To find the strain along [010] under uniaxial stress that gives Mo4Te2Se5S (Pm) a density of 7.717 g/cm³ within 0.005 g/cm³, I ran a series of PET-OMAD-S+D3(BJ) calculations with UPET. Only a fixed set of settings could be run, namely -2.25, -1.5, -0.75 and 0 %.

The first run, at 0 %, gave 7.622 g/cm³. The last result was too low, and because stretching a crystal usually lowers its density, the following run used -1.5 %. It returned 7.684 g/cm³. A straight line through the last two runs reaches the target at about -2.30 %. The nearest available setting is -2.25 %, and it gave 7.715 g/cm³. This is within the tolerance, so the search ended there after three runs.